**Identification of a crystal with a specified Debye temperature among crystals of four elements**

From a set of 13 crystals of four elements, a crystal with a Debye temperature of 285 K, allowing a deviation of 10 K, is to be found. Each candidate is calculated individually in UPET at the PET-OMat-S level.

The following table lists the volume per atom of every candidate, as known from earlier calculations.

| candidate | volume per atom (Å³) |
|---|---|
| Mg2ZnHg2Te5 (Cm) | 34.35 |
| Co2AuPdGe4 (Pm) | 15.46 |
| AlGa2PN2 (P3m1) | 14.31 |
| Al3InBi3As (Cm) | 32.21 |
| Li2Y2MgSn (P-6m2) | 24.35 |
| NiCu3Pt2Ir3 (P31m) | 13.66 |
| BaZrAl2O6 (P4/mmm) | 10.78 |
| NiPdSiGe (Pm) | 14.32 |
| HfPtRuSi2 (I-4m2) | 15.65 |
| Al2In3Bi2As3 (R3m) | 31.05 |
| CoNiPdPt (Pm) | 13.29 |
| Mg2HgTe2Se (I-4m2) | 32.53 |
| Cs2CuPbBr6 (Fm-3m) | 34.74 |

Among crystals of four elements, earlier results show that the Debye temperature is mostly lower where the volume per atom is larger. The candidates are chosen with this in mind.

1. A first calculation is made for BaZrAl2O6, yielding 663 K.
2. This result is above the target, so a crystal with a larger volume per atom is taken next: Mg2ZnHg2Te5, whose volume per atom is 34.35 Å³. It gives 162 K.
3. A linear estimate from the last two results places the target near a volume per atom of 28.56 Å³. The closest remaining candidate is Al2In3Bi2As3, at 31.05 Å³, which yields 204 K.
4. Drawing a straight line through the last two points, the target should sit near a volume per atom of 24.69 Å³. Li2Y2MgSn is nearest among those left, with 24.35 Å³, and comes out at 276 K.

The target is thereby met within the tolerance, and this crystal is taken as the one looked for.